Among 12 crystals of space group P4/mmm, the one with a mean nearest-neighbour distance of 2.206 Å, within 0.020 Å, is sought. Candidates are calculated one after another with PET-OMat-S, using UPET.

The candidates and their known mean atomic mass are listed below.

| candidate | mean atomic mass (u) |
|---|---|
| Al4CoNiRh2 | 53.9 |
| Fe2PdRu | 79.8 |
| HgPd | 153.5 |
| FeNiO2 | 36.6 |
| Al3Cu2Ag | 52.7 |
| Mn2Pd5Pt | 104.6 |
| MnFe3Pt2 | 102.1 |
| Sc6AlGaC2 | 39.0 |
| AlNi6Si | 50.9 |
| FeNi7Pt6 | 116.9 |
| Co2SiGe | 54.6 |
| TiNbC2 | 41.2 |

Among crystals of space group P4/mmm, earlier calculations indicate that those with a higher mean atomic mass generally also have a larger mean nearest-neighbour distance, and the selection was made on this basis. Starting with HgPd, the calculated value is 2.894 Å. The value exceeds the target. The next candidate therefore has a lower mean atomic mass: FeNiO2, at 36.6 u, which gives 2.149 Å. From the last two results, a linear estimate gives a mean atomic mass of roughly 45.5 u. The nearest remaining candidate, TiNbC2, has 41.2 u and gives 2.210 Å. As the result lies within the tolerance, the search ended with this crystal.